Which of 13 crystals that contain aluminium has a minimum direct gap of 2.7 eV, within 0.1 eV? Each candidate is calculated in turn. The calculations use rSCAN in GPAW 26.7.0. Relaxation of the structures was done first, with PBEsol. The mean atomic mass of every candidate is already known. It is listed below.

| candidate | structure | mean atomic mass (u) |
|---|---|---|
| InAlSb2 | P-4m2 | 96.3 |
| ZnAl2Se4 | spinel | 62.2 |
| GaAlN2 | C2 | 31.2 |
| AlGa3SbAs3 | Cm | 72.8 |
| Al3Ga3AsP5 | P3m1 | 43.3 |
| ZnAl2O4 | spinel | 26.2 |
| Al3Ga2InSb6 | Cm | 88.8 |
| GaAlN2 | Cm | 31.2 |
| AlP | zinc blende | 29.0 |
| AlGaInP3 | P3m1 | 50.7 |
| Al4AsP3 | Cm | 34.5 |
| ScAlN2 | R3m | 25.0 |
| Al2AsP | P3m1 | 40.0 |

Earlier results for crystals that contain aluminium show a trend. Those with a higher mean atomic mass mostly have a smaller minimum direct gap. This guides the choice. The rule applies only to crystals that contain aluminium. A first calculation for ScAlN2 gives 3.6 eV. The result is above the target. So a crystal with a higher mean atomic mass comes next: Al2AsP, at 40.0 u. It yields 2.5 eV. The last two results suggest, on a straight line, a mean atomic mass of about 37.3 u. The nearest candidate still open is Al4AsP3 (34.5 u). Its result is 2.0 eV. With Al4AsP3, the result drifted away from the target. So the mean atomic mass is only a rough guide. The search goes on. Since the last value falls short of the target, a candidate with a lower mean atomic mass is chosen. AlP (29.0 u) gives 3.9 eV. This lies above the target. The search moves to a higher mean atomic mass. The candidate is GaAlN2 (C2) (31.2 u), and it gives 2.7 eV. It matches the target of 2.7 eV. The search stops after five runs.